**Finding the biaxial strain in the (0001) plane that gives GaIn3O6 (R3) the wanted band gap**

The aim here is to find the biaxial strain in the (0001) plane at which GaIn3O6 (R3) has a band gap of 1.328 eV, within 0.009 eV. The calculations use PBE in VASP 6.6.1. The available runs cover -2.4, -1.6, -0.8 and 0 %, and nothing in between or beyond.

The first run, at -1.6 %, gives 1.279 eV. This is too low. A single run can't tell us which way to move, so the next run is at 0 %, giving 1.144 eV.

Drawing a straight line through the last two results puts the target near -2.18 %. The nearest setting we can use is -2.4 %, with a result of 1.326 eV. That is within the tolerance, so the search stops here.